We sought the crystal among 14 crystals of three elements whose maximum zone-centre phonon frequency without LO shift is 1071 cm⁻¹, within 30 cm⁻¹. The maximum zone-centre phonon frequency without LO shift was calculated for one candidate at a time with PBEsol+U in the unnamed code. The mean nearest-neighbour distance of each candidate is known from earlier calculations and is listed below.

```
candidate,structure,mean nearest-neighbour distance (Å)
TiSiO4,F-43m,1.65
RbScO2,P6_3/mmc,2.23
SrCeO3,P3m1,2.28
ScAuO2,R-3m,2.05
LiScO2,P6_3/mmc,1.85
LiScO2,R-3m,1.85
Zn2TeSe,P3m1,2.50
CuScO2,P6_3/mmc,1.91
MgZnO2,R-3m,2.11
SnSiO4,F-43m,1.66
TiSiO4,Cmmm,1.82
ScAuO2,P6_3/mmc,2.05
MgZnSe2,P3m1,2.48
LiCuS,half-Heusler,2.39
```

Earlier results for crystals of three elements show that those with a larger mean nearest-neighbour distance mostly have a lower maximum zone-centre phonon frequency without LO shift. This trend guides the choice of candidates.

LiCuS was calculated first and gave a maximum zone-centre phonon frequency without LO shift of 376 cm⁻¹. The last result fell short of the target. We therefore moved to a smaller mean nearest-neighbour distance and calculated SnSiO4 (1.66 Å), obtaining 1080 cm⁻¹. It is therefore the crystal that was looked for. The search required two runs.